Our question: among 13 crystals that contain germanium, which one has a c-axis phonon-limited resistivity at 300 K of 9 μΩ cm, to within 2 μΩ cm? Each candidate is calculated separately with r2SCAN in the unnamed plane-wave code. From earlier calculations, we already know the Fermi velocity of each candidate. They are listed here.

\begin{tabular}{lrr}
\hline
candidate & structure & mean Fermi velocity (×10⁵ m/s) \\
\hline
PdPtGe & I-4m2 & 10.0 \\
V2GeC & R3m & 2.9 \\
TiWGe2 & P4mm & 5.2 \\
WMoGeC & P3m1 & 4.7 \\
Sc2GeSe & R-3m & 5.6 \\
RuMoGe & P-6m2 & 5.4 \\
TiVGe2 & P4/mmm & 2.6 \\
Sc2GeS & R-3m & 5.2 \\
MoGe & WC type & 4.3 \\
TiTaGe2 & P4/mmm & 4.4 \\
Cu3Ge & I4/mmm & 8.9 \\
Pt2Ge & I4/mmm & 10.9 \\
TiMoGe2 & P4mm & 5.5 \\
\hline
\end{tabular}

Earlier results tell us something helpful about crystals that contain germanium: those with a higher Fermi velocity mostly have a lower c-axis phonon-limited resistivity at 300 K. We let this guide the search.

Our first calculation is for TiMoGe2, with a result of 59 μΩ cm. We are above the target, so we go to Pt2Ge, whose Fermi velocity of 10.9 ×10⁵ m/s is higher. This gives 5 μΩ cm. If the Fermi velocity and the result were linked by a straight line, the target would sit at about 10.5 ×10⁵ m/s. We choose PdPtGe, whose Fermi velocity of 10.0 ×10⁵ m/s is closest, and get 4 μΩ cm. The result for PdPtGe moved away from the target, against the rule of thumb. So the Fermi velocity is not all that counts, and we go on with the search. To bring the value up toward the target, we try Cu3Ge, with a lower Fermi velocity of 8.9 ×10⁵ m/s. The result is 9 μΩ cm. This crystal matches the target closely enough, and the search is complete.